Runs with PBE in CP2K search for the strain along [11-20] under uniaxial stress that brings the band gap of ScGa3O6 (R3) to 2.956 eV, within 0.006 eV. At 0, +0.75, +1.5 and +2.25 % a run is possible, and at no other setting.

The first run, at 0 %, gives 3.040 eV. Already at an end of the range, the first run gave a value that is too high. That leaves settings on one side only. Next is +0.75 %, which gives 2.999 eV. The last two results, joined by a straight line, point to about +1.54 %. At +1.5 %, the closest setting, the value is 2.956 eV. Here the search ends, since the result is within the tolerance.

Below, each run from the text above appears in sequence.

```json
[
  {"strain (%)": 0, "band gap (eV)": 3.040},
  {"strain (%)": 0.75, "band gap (eV)": 2.999},
  {"strain (%)": 1.5, "band gap (eV)": 2.956}
]
```